I ask at which biaxial strain in the (001) plane the density of Ba2SrTi3O9 (P4mm) reaches 5.937 g/cm³, within 0.008 g/cm³, and answer it with LDA calculations in VASP 6.6.1. Calculations can be done at -0.8, 0, +0.8 and +1.6 % and at no other settings.

A first calculation at +1.6 % yields 5.877 g/cm³. Because stretching a crystal usually lowers its density, a value that is too low tells me which side to search. I choose +0.8 % and obtain 5.937 g/cm³. This meets the target of 5.937 g/cm³ within the tolerance, so no further run is needed.